Calculations with PBEsol in Quantum ESPRESSO are carried out at several values of the biaxial strain in the (100) plane until the volume per atom of B2AsN (P-4m2) lies within 0.020 Å³ of 9.772 Å³. Calculations are available at the following settings only: -1, 0, +1 and +2 %.

Starting at 0 %, one obtains 9.470 Å³. The last value was too low, and stretching a crystal usually gives it more volume. Accordingly, +1 % is tried next and yields 9.626 Å³. A linear estimate from the last two results places the target near +1.9 %. The closest setting that can be used is +2 %, which yields 9.786 Å³. The result meets the target within the tolerance, and the search stops here, after three runs.